Searching among crystals of three elements for a crystal with a given effective hole mass

I want to find, among 11 crystals of three elements, one with an effective hole mass of 0.40 mₑ within 0.09 mₑ. Each candidate is calculated separately with PBE in CP2K 2026.2.

For each candidate I already know the band gap from earlier calculations:

| candidate | structure | band gap (eV) |
|---|---|---|
| GaIn2P3 | C222_1 | 0.688 |
| Sr2ZnP2 | Ibam | 0.800 |
| LiTaO3 | P4/mbm | 2.454 |
| YAlN2 | R3m | 1.794 |
| PbAsO3 | Fm-3m | 0.330 |
| AlGa2N3 | Cm | 2.313 |
| Cd5Te4Se | R3m | 0.333 |
| YTaO4 | Cmmm | 2.726 |
| Ga5InN6 | Pm | 0.893 |
| ScTlS2 | P6_3/mmc | 0.917 |
| Al2SeS | Pmn2_1 | 1.782 |

Earlier results for crystals of three elements show that those with a larger band gap mostly have a larger effective hole mass. I use this to choose the next candidate.

The first candidate is AlGa2N3. Its effective hole mass is 0.62 mₑ.

Too high. I move to a smaller band gap and choose YAlN2 (1.794 eV), which gives 2.34 mₑ.

The result for YAlN2 moved away from the target, against the rule of thumb. So the band gap is not all that counts, and I continue the search. To bring the value down I need a smaller band gap, so I calculate Cd5Te4Se (0.333 eV) and find 0.12 mₑ.

Linear estimate: a band gap of about 0.517 eV. Among the remaining crystals GaIn2P3 is closest, with 0.688 eV, and I find 0.17 mₑ.

Too low. I move to a larger band gap and choose ScTlS2 (0.917 eV), which gives 0.34 mₑ.

The result is within the tolerance, so this is the crystal I wanted.